**Product of resistivity and mean free path of Li (bcc) and the pressure required for a given value**

The task is to find the pressure at which Li (bcc) has a product of resistivity and mean free path of 9.04 ×10⁻¹⁶ Ω m², to within 0.04 ×10⁻¹⁶ Ω m². The answer is sought through PBE calculations in Quantum ESPRESSO 7.5. The available runs are limited to the settings 0, 0.5, 1 and 2 GPa.

A first run at 0 GPa gives 9.43 ×10⁻¹⁶ Ω m². At the extreme setting used first, the value was too high. This leaves only the settings on one side to be tried. The run at 1 GPa gives 9.04 ×10⁻¹⁶ Ω m². The result meets the target within the tolerance, and the search stops here, after two runs.